The question is which of 9 crystals of space group P3m1 has a minimum direct gap of 1.10 eV, within 0.03 eV. I calculated the minimum direct gap for one candidate at a time, with rev-vdW-DF2 in VASP. I took structures that had already been relaxed with PBEsol.

Each candidate's mean atomic mass is already available. I list them below.

| candidate | mean atomic mass (u) |
|---|---|
| GaAlN2 | 31.2 |
| LiAlS2 | 24.5 |
| TiSiC2 | 25.0 |
| Si7Ge | 33.7 |
| Si3Ge | 39.2 |
| HfSiC2 | 57.6 |
| ZnGeO2 | 42.5 |
| ZrSiC2 | 35.8 |
| Pb6Te3Se2S | 151.3 |

I went by a trend seen in earlier results for crystals of space group P3m1. Those with a higher mean atomic mass mostly have a smaller minimum direct gap.

The search began with LiAlS2. That gives 1.52 eV. That is too high. So the next candidate has a higher mean atomic mass: HfSiC2, at 57.6 u. It gives 1.04 eV. From the last two runs, a linear estimate gives a mean atomic mass of roughly 53.5 u. ZnGeO2 has 42.5 u, the nearest of those left. The result is 0.58 eV. The rule of thumb doesn't hold for ZnGeO2. Its result moved away from the target, so mean atomic mass is not the whole story. Since the value is too low, the search moves to a lower mean atomic mass. The choice is TiSiC2 (25.0 u), which gives 1.12 eV. That settles it, after four runs in total.